**Screening crystals of space group I4mm that contain platinum for a given elastic constant C33**

Which of 12 crystals of space group I4mm that contain platinum has an elastic constant C33 of 259.6 GPa, within 6.0 GPa? The elastic constant C33 is calculated with PET-OMat-S in UPET, one candidate at a time.

Formation energy for each candidate, from earlier calculations:

| candidate | formation energy (eV/atom) |
|---|---|
| Al4CoNiPt2 | -0.7886 |
| Fe2Ni2Pt | -0.0916 |
| LaNiPtSi2 | -0.8778 |
| CoNiPtSi6 | -0.4219 |
| Fe2Co2Pt3 | -0.1123 |
| FeNi3Pt | -0.0418 |
| Al3CuPt | -0.4166 |
| Fe2NiPt2 | -0.0807 |
| AlCuPt | -0.5795 |
| SrPtSn3 | -0.6161 |
| FeCoPt | -0.0782 |
| NaPtGe3 | -0.2846 |

Earlier results for crystals of space group I4mm that contain platinum show that those with a higher formation energy mostly have a higher elastic constant C33. Used this to choose the next candidate.

Started with Al4CoNiPt2. Its elastic constant C33 comes out at 195.5 GPa. Too low, so next a crystal with a higher formation energy: CoNiPtSi6 (formation energy -0.4219 eV/atom), which gives 201.3 GPa. The value is too low, so the next pick has a higher formation energy. Fe2Co2Pt3, with -0.1123 eV/atom, gives 258.4 GPa. This is the crystal sought (target 259.6 GPa). Search stopped after three runs.